### Crystals with the rock-salt structure screened for a given elastic constant C11

Among 12 crystals with the rock-salt structure, we looked for a crystal with an elastic constant C11 of 101.2 GPa, within 20.0 GPa. Each candidate was calculated separately with optB88-vdW in CP2K 2026.2. Earlier calculations had given the mean nearest-neighbour distance for every candidate. The values were as follows.

```
candidate	mean nearest-neighbour distance (Å)
HfC	2.3211
ZrN	2.3066
NbC	2.2539
TaN	2.2013
ZnS	2.5602
TiB	2.2677
TiN	2.1254
NbN	2.2221
PbSe	3.1414
LuS	2.6803
CaS	2.8499
CdSe	2.8832
```

We used a trend seen in earlier results for crystals with the rock-salt structure: a larger mean nearest-neighbour distance mostly went with a lower elastic constant C11. We started with ZnS, which gave 141.7 GPa. Because the last result was too high, LuS, with a larger mean nearest-neighbour distance of 2.6803 Å, was calculated next and gave 285.9 GPa. LuS did not follow the rule of thumb, and its result ended further from the target. The mean nearest-neighbour distance therefore did not fully decide the outcome, and we carried on. Since the value was too high, the next candidate had a larger mean nearest-neighbour distance. This was CdSe, with a mean nearest-neighbour distance of 2.8832 Å, and it gave 110.5 GPa. With this result close enough to 101.2 GPa, the search among the crystals was complete.